# Biaxial strain in the (0001) plane required for a given maximum zone-centre phonon frequency without LO shift of PtSe2 (CdI2 type)

Calculations with PBE+D3(BJ) in VASP 6.6.1 determine which biaxial strain in the (0001) plane brings the maximum zone-centre phonon frequency without LO shift of PtSe2 (CdI2 type) to 213.8 cm⁻¹, within 0.5 cm⁻¹. The settings at which a run can be performed are -2, -1, 0, +1 and +2 %, and no intermediate values are available.

Starting point: +2 %, with a result of 211.0 cm⁻¹. Because the starting setting lies at the edge of the range and its result is too low, the remaining settings all lie on one side. Of these, +1 % is run next and yields 214.0 cm⁻¹. That lies within the tolerance, so no further run is needed. Total: two runs. Between the runs, the interpolated setting for exactly 213.8 cm⁻¹ is about +1.07 %.